# Crystals of four elements with a chosen maximum zone-centre phonon frequency without LO shift

The task is to find, among 11 crystals of four elements, one with a maximum zone-centre phonon frequency without LO shift of 775.67 cm⁻¹, within 30.00 cm⁻¹. Candidates are calculated one by one with PBE in the unnamed plane-wave code. Known beforehand: the mean atomic mass of every candidate.

```
candidate             mean atomic mass (u)
HfTiGe2O8 (Immm)                        42
SiGe2SnO8 (P2/m)                        35
NbCrW2P2 (P4mm)                         96
NiPtSiGe (P2_1/m)                       89
SnPb3Te3Se (P4/mmm)                    150
Sr4AlSbO8 (C2/m)                        45
YGaIn2O6 (R3)                           48
TaPb2BiO6 (Amm2)                        90
RbCa2AsSe (I-4m2)                       64
NaMg2Ta3O10 (P4/mmm)                    48
MgZn2WO6 (I4/m)                         43
```

Among crystals of four elements, earlier results link the two properties. When the mean atomic mass is higher, the maximum zone-centre phonon frequency without LO shift is mostly lower. The choice follows this.

Start with Sr4AlSbO8. Result: 741.29 cm⁻¹.

The result is below the target. So the next pick is HfTiGe2O8, with a lower mean atomic mass of 42 u. It gives 787.72 cm⁻¹.

The tolerance is met, so this is the crystal we wanted.